**Finding the shear strain between [001] and [010] that gives Ga8As7P (Cm) the wanted minimum direct gap**

For Ga8As7P (Cm), I look for the shear strain between [001] and [010] that brings the minimum direct gap to 0.259 eV, with a tolerance of 0.007 eV. Each run is a PBEsol calculation in GPAW. Before these calculations, I relaxed the crystal structures with PBE. For this question, I am limited to 0, +1.8, +3.6 and +5.4 %.

A run at 0 % comes first, and it yields 0.304 eV.
Since I began at an extreme setting and the value was too high, every remaining candidate lies on one side of it. I therefore move to +3.6 % and obtain 0.201 eV.
The linear estimate from the last two runs puts the target at about +1.6 %. The nearest setting I can use is +1.8 %, and there I get 0.254 eV.
That is close enough to the target of 0.259 eV, and I stop after three runs.